Protocol: the share of In replaced by Pb needed for a target density of In2Ru (P4/mmm)

The question is at which share of In replaced by Pb the density of In2Ru (P4/mmm) reaches 10.755 g/cm³, within 0.100 g/cm³. I answer it with r2SCAN calculations in VASP. The protocol allows runs at 0, 25, 50, 75 and 100 % and at no other settings.

My first calculation is at 25 %, with a result of 9.621 g/cm³.

The result falls short of the target. To see which way to move, I make a second run at 50 %, which gives 10.356 g/cm³.

I estimate the target at about 64 % with a straight line through the previous two runs. Running at 75 %, the nearest setting, I obtain 11.090 g/cm³.

Between 50 % and 75 % there is no further setting to try, and the target of 10.755 g/cm³ falls between their results. Neither is within the tolerance. Closest: 75 %, giving 11.090 g/cm³. Linear estimate for the target: about 64 %.